Calculations with PBE+rVV10L, carried out in VASP for one candidate after another, are used to find which of 11 crystals of three elements has a formation energy of -0.642 eV/atom within 0.060 eV/atom.

Earlier calculations give the mean nearest-neighbour distance of each candidate, as listed in the following table.

| candidate | structure | mean nearest-neighbour distance (Å) |
|---|---|---|
| Fe6NiPt | P4/mmm | 2.4978 |
| Sc3InN4 | Pm-3m | 2.2794 |
| LaRu3Si2 | P6/mmm | 2.5726 |
| Ge2Sb2Se5 | P-3m1 | 2.8117 |
| Mo2SeS3 | P3m1 | 2.4309 |
| ZnGeAs2 | P-4m2 | 2.4564 |
| Re2SeS3 | P3m1 | 2.4222 |
| TaNbN2 | P-6m2 | 2.2099 |
| Sr5AlHg4 | P4/mmm | 3.4289 |
| SiCO4 | F-43m | 1.4104 |
| HfPbO3 | cubic perovskite | 2.2411 |

In the search that follows, one guide is the trend seen earlier for crystals of three elements: where the mean nearest-neighbour distance is larger, the formation energy is mostly higher as well. The first candidate is TaNbN2, whose formation energy comes out at -1.212 eV/atom. Below the target as it is, this result calls for a crystal with a larger mean nearest-neighbour distance. The choice falls on LaRu3Si2, with 2.5726 Å, which gives -0.629 eV/atom. The crystal sought is therefore this one, found within the tolerance of the target after two runs.